This search looks for the biaxial strain in the (11-20) plane that gives La2SO2 (P-3m1) a minimum optical phonon frequency of 90.8 cm⁻¹, to within 0.5 cm⁻¹. Each run is a PET-OMat-S calculation in UPET. Runs can be made at -1.2, 0, +1.2 and +2.4 % only.

At 0 %, the first result is 98.4 cm⁻¹. This lies above the target. To find the direction, a run at +1.2 % follows. It yields 94.9 cm⁻¹. By a linear estimate, the target lies at about +2.6 %. The run is made at +2.4 %, the nearest possible setting. It yields 91.0 cm⁻¹. At +2.4 %, the result of 91.0 cm⁻¹ meets the target of 90.8 cm⁻¹. The search ends after three runs.